**Maximum atomic spin moment across films with (110) faces and choice of a crystal with the wanted value**

Here the question is which of 8 films with (110) faces reaches a maximum atomic spin moment of 0.8 μB within 0.1 μB, answered by calculating one candidate at a time with vdW-DF-cx in SIESTA 5.4.2.

For reference, the table below lists the density of states near the Fermi level of all candidates, taken from earlier calculations.

| candidate | crystal structure | film | DOS within 0.2 eV of the Fermi level (states/eV per atom) |
|---|---|---|---|
| FeNiPt2(110) | – | 8 Å, Ni at the surface | 0.863 |
| FeCoPt2(110) | – | 8 Å, Co at the surface | 1.163 |
| V2MnCo(110) | P4/mmm | 6.1 Å | 0.849 |
| Co3Ni(110) | P4/mmm | 6.9 Å | 1.260 |
| NiPt(110) | P4/mmm | 5.7 Å | 1.726 |
| MnNi(110) | CsCl type | 8.3 Å | 0.620 |
| MnFePt2(110) | – | 8 Å, Mn at the surface | 0.847 |
| FePt(110) | – | 8 Å, Fe at the surface | 1.116 |

Earlier results for films with (110) faces show that those with a higher density of states near the Fermi level mostly have a smaller maximum atomic spin moment. This trend guided the choice of candidates.

First in line is Co3Ni(110), yielding 1.8 μB. As the value is above the target, NiPt(110) is chosen next for its higher density of states near the Fermi level of 1.726 states/eV per atom, and it gives 0.8 μB. Hence this crystal is the one being looked for, and no further candidates need to be examined.